# Screening point defects in crystals that contain antimony for a wanted defect formation energy

We want to find, among 10 point defects in crystals that contain antimony, one with a defect formation energy of −2.43 eV (within 0.07 eV). Each candidate is calculated in turn using SevenNet-0+D3(BJ) in SevenNet.

Here is the maximum shift of a host atom for each candidate, taken from earlier calculations:

\begin{tabular}{lrrr}
\hline
candidate & crystal structure & defect & max. shift of a host atom (Å) \\
\hline
AlGaSbAs & R3m & As interstitial, cell of 29 atoms & 1.23 \\
Bi3SbTe6 & R3m & Te vacancy (site 2 of 6), cell of 29 atoms & 0.14 \\
Ga3SbAs2 & P3m1 & As-on-Sb antisite (site 2 of 2), cell of 36 atoms & 0.16 \\
AlIn2SbAs2 & P3m1 & As-on-Sb antisite, cell of 24 atoms & 0.21 \\
Ga5Sb2As3 & R3m & Ga vacancy (site 5 of 5), cell of 29 atoms & 0.36 \\
Sb2Te2Se & R3m & Sb-on-Te antisite (3-fold site), cell of 35 atoms & 0.13 \\
Sb2Te3 & – & Sb vacancy, sheet, cell of 34 atoms & 0.23 \\
SbI3 & P-31m & Li interstitial, cell of 25 atoms & 0.04 \\
BiSbTe2Se & R3m & Sb-on-Se antisite (6-fold site), cell of 30 atoms & 0.07 \\
GaSb & zinc blende & Ga vacancy, cell of 31 atoms & 0.32 \\
\hline
\end{tabular}

Earlier results show that, for point defects in crystals that contain antimony, those with a larger maximum shift of a host atom mostly have a higher defect formation energy. The choice of candidates follows this.

For the first calculation I took the Sb vacancy in Sb2Te3. The result is 0.86 eV. Too high, so the next choice is the Li interstitial in SbI3, whose maximum shift of a host atom is smaller at 0.04 Å. The result is −2.41 eV. So this is the one, and the search ends after two runs.